Among 10 crystals that contain sulfur, one with an extinction coefficient at 589 nm within 0.1 of 2.9 is sought. Calculations are performed with PBEsol in VASP for a single candidate at a time. Earlier calculations provide the band gap for every candidate, as given in the following table.

```
candidate,structure,band gap (eV)
Ga2TeS2,I4_1md,1.986
CuSiSbS,R3m,0.159
AlGa2Ag3S6,P31c,0.980
AlAgS2,Amm2,0.000
Al3GaTe2Se2S2,P1,1.771
TiPbS3,cubic perovskite,0.000
ScAgS2,I-42d,1.625
CdHgS2,P4/mmm,0.000
Ga3InS6,P1,1.778
LaSO,Cmce,1.374
```

In earlier results for crystals that contain sulfur, the crystals with a larger band gap mostly have a lower extinction coefficient at 589 nm. The search makes use of this.

For Al3GaTe2Se2S2, the first candidate, the extinction coefficient at 589 nm comes out as 0.1. This is too low, so a crystal with a smaller band gap is taken next. The choice is TiPbS3, with a band gap of 0.000 eV, and it gives 3.0. The search among the crystals is therefore complete, with this crystal meeting the target of 2.9.